Al4GaSb5 (Imm2): adjusting share of Al replaced by In to reach a chosen mean nearest-neighbour distance

This search fixes the share of Al replaced by In for which Al4GaSb5 (Imm2) reaches a mean nearest-neighbour distance of 2.71 Å, give or take 0.01 Å. Calculations: PET-OMAD-S, UPET 0.3.1. We can run the calculations only at 0, 25, 50, 75 and 100 %.

First run at 50 %: 2.69 Å.
That is too low, and one run does not show which way to go. A second run at 0 % gives 2.66 Å.
Drawing a straight line through the last two points puts the target near 83 %. At 75 %, the nearest option, we obtain 2.71 Å.
This is within the tolerance, so the search stops here.